# Finding a wanted minimum optical phonon frequency among crystals of two elements

The search covers 8 crystals of two elements for a minimum optical phonon frequency of 66.8 cm⁻¹, within 7.0 cm⁻¹. Each candidate is run separately with PET-OMAD-S in UPET 0.3.1. Earlier calculations already provide the bulk moduli of the candidates, shown here:

| candidate | structure | bulk modulus (GPa) |
|---|---|---|
| CuBr | wurtzite | 54 |
| Al3Cu | P4/mmm | 91 |
| Ge3C | Cm | 101 |
| Cr3Si | Pm-3n | 244 |
| OsS2 | Pnnm | 170 |
| HfS | WC type | 158 |
| AlAg | NiAs type | 112 |
| Ge5C | I-4m2 | 87 |

Since a higher bulk modulus has mostly meant a higher minimum optical phonon frequency for crystals of two elements in earlier results, the next candidate is picked by its bulk modulus.

CuBr comes first. Its minimum optical phonon frequency is 29.2 cm⁻¹.

Since the result falls short of the target, the next candidate is chosen with a higher bulk modulus. This is Ge5C, with a bulk modulus of 87 GPa, and its calculation yields 68.5 cm⁻¹.

This is the crystal that was wanted, and the search ends.